Target volume per atom of FeCoNi (Imm2): search over the biaxial strain in the (001) plane

The volume per atom of FeCoNi (Imm2) is to be brought to 11.643 Å³, within 0.020 Å³, by choosing the biaxial strain in the (001) plane. Calculations use PBE in VASP. Only the settings 0, +1, +2 and +3 % are available for calculation.

Starting at 0 %, the result is 11.171 Å³. The last result was too low. The relevant physical fact is that stretching a crystal usually gives it more volume. Accordingly, +2 % was chosen next. This run gave 11.473 Å³. A straight line through the last two runs reaches the target at about +3.1 %. The nearest available setting is +3 %, which gives 11.633 Å³. This is within the tolerance. The search is complete.